The task is to find the thickness of a film with (110) faces at which TiRu2Si (Heusler) has a density of states near the Fermi level of 0.28 states/eV per atom, to within 0.02 states/eV per atom. Calculations with r2SCAN, run in the unnamed code, are used for this. Calculations are available only at the following settings: 6.3, 10.5, 14.7 and 18.9 Å.

The first run, at 10.5 Å, gives 0.39 states/eV per atom. The value is above the target. Since a single point gives no direction, a second run follows at 18.9 Å. It gives 0.23 states/eV per atom. The target lies between the results at 10.5 Å and 18.9 Å, so the next run is at 14.7 Å, between the two. It gives 0.28 states/eV per atom. Since this value is within the tolerance, no further run is needed. In total, the search took three runs.